Looking through crystals of space group P3m1 for the right Fermi velocity

The question was which of these 10 crystals of space group P3m1 reaches a Fermi velocity of 5.414 ×10⁵ m/s, give or take 0.100 ×10⁵ m/s. I worked through them one by one with LDA in VASP.

For guidance I used the known mean atomic mass of each candidate, given in this table.

```
candidate  mean atomic mass (u)
GaCu                       66.6
PdTeSe                    104.3
GaAuSeS                    94.4
TaVGe                     101.5
MnFeCo                     56.6
ZnCuO2                     40.2
Sn3C                       92.0
MnFeNi                     56.5
MnFePt                    102.0
AgRh                      105.4
```

The choice was guided by earlier results on crystals of space group P3m1: those with a higher mean atomic mass mostly also have a higher Fermi velocity. The first candidate was GaCu. Its Fermi velocity is 9.161 ×10⁵ m/s. Too high. Next I took ZnCuO2, whose mean atomic mass is lower (40.2 u), and got 2.277 ×10⁵ m/s. From a linear estimate based on the last two results, the target should be near a mean atomic mass of 52.2 u. The closest remaining candidate is MnFeNi, at 56.5 u, which gave 2.874 ×10⁵ m/s. As the last result was too low, the search moved to a higher mean atomic mass and took MnFeCo (56.6 u), giving 2.943 ×10⁵ m/s. The search has come up empty. From what I have computed so far, and from the rule that steered the search, the mean atomic mass of the crystal we are after ought to lie between 56.6 u and 66.6 u. None of the untried candidates has a value there. For MnFeCo I found 2.943 ×10⁵ m/s, which is the closest result.